To identify which of 12 crystals that contain zinc reaches a volume per atom of 18.8 Å³ within 0.4 Å³, the volume per atom is calculated candidate by candidate with SCAN as implemented in GPAW 26.7.0.

The table below lists the known mean atomic mass of each candidate.

```
candidate     structure  mean atomic mass (u)
ZnBeS2            P-4m2                 34.63
Zn4Te2SeS         P-42m                 78.47
ZnSe        zinc blende                 72.18
Ca3ZnO4            Imm2                 31.20
CaZn2P2           P-3m1                 46.56
CeZnCu             Imm2                 89.68
Ca2Zn2SeS3         P3m1                 48.26
ZnTe             P6_222                 96.49
Zn4SeS3           P-43m                 54.58
ZnSe             P6_222                 72.18
Zn8TeSeS6            Cm                 57.62
ZnCdSn2O6            R3                 51.12
```

The choice of candidates was guided by earlier results for crystals that contain zinc, according to which those with a higher mean atomic mass mostly show a larger volume per atom. Calculation of Ca2Zn2SeS3 as the first candidate yields 25.6 Å³. The value is too high, and Ca3ZnO4, having a lower mean atomic mass of 31.20 u, is therefore examined. It gives 15.1 Å³. From a straight line through the last two points, the target is expected near a mean atomic mass of 37.21 u. Among those remaining, ZnBeS2 (34.63 u) is nearest, and its calculation gives 16.8 Å³. The value is too low, and CaZn2P2, having a higher mean atomic mass of 46.56 u, is therefore examined. It gives 18.9 Å³. The target of 18.8 Å³ is reached within the tolerance, and the search was completed after four runs with this crystal.